My goal was to find, among 12 crystals of space group P1, one whose band gap comes to 0.496 eV within 0.070 eV. I ran PBEsol calculations in GPAW 26.7.0 for one candidate at a time. Here is the formation energy for each candidate, taken from earlier calculations:

| candidate | formation energy (eV/atom) |
|---|---|
| Li6Sb2Se5S | −0.86 |
| GePbBi2Te5 | −0.16 |
| Al5InAs3P3 | −0.45 |
| InAgTeSe | −0.29 |
| Si10Ge5Pb | 0.09 |
| Li4Al2Ga2Te5Se3 | −0.75 |
| Cu4SiGeS6 | −0.43 |
| Ge2BiSbTe5 | −0.08 |
| TiSiGe2N4O2 | −1.15 |
| Ga2Ag2SeS3 | −0.35 |
| Ge6TeSe2S3 | −0.23 |
| Zr2Hf2TeSe3S4 | −1.00 |

From what we already know about crystals of space group P1, a smaller band gap usually comes with a higher formation energy. That guided the next pick.

I started with Li6Sb2Se5S, whose band gap came out at 1.703 eV. That was too high. I tried Ga2Ag2SeS3 next, with a formation energy of −0.35 eV/atom, which is higher, and found 0.000 eV. A linear estimate from the two latest results gives a formation energy near −0.50 eV/atom. I picked Al5InAs3P3, whose formation energy of −0.45 eV/atom is closest, and found 1.360 eV. A straight line through the last two results puts the target at a formation energy of about −0.39 eV/atom. Of the crystals left, Cu4SiGeS6 comes nearest (−0.43 eV/atom), and it gave 0.477 eV. So this is the crystal I was looking for, and I stopped after four runs.